Target: a volume per atom of 10.838 Å³, within 0.500 Å³. Candidates: 11 crystals with the spinel structure. I calculate them one by one with SevenNet-l3i5, in SevenNet 0.13.0.

The table gives the known mean atomic mass of every candidate.

| candidate | mean atomic mass (u) |
|---|---|
| Zn2GeO4 | 38 |
| Al2CuSe4 | 62 |
| Zn2SnO4 | 45 |
| Cr2CdS4 | 49 |
| CaRh2O4 | 44 |
| Co2SiO4 | 30 |
| Lu2MgS4 | 72 |
| In2CdSe4 | 94 |
| Cd2SiO4 | 45 |
| ZnIn2S4 | 60 |
| Fe2CoO4 | 34 |

I rely on a trend seen in earlier results for crystals with the spinel structure: a higher mean atomic mass usually means a larger volume per atom. First candidate: CaRh2O4. Result: 12.975 Å³. The result is above the target, so the next pick has a lower mean atomic mass. That is Zn2GeO4, with 38 u, and it gives 10.796 Å³. That is the crystal sought. I needed two runs to find it.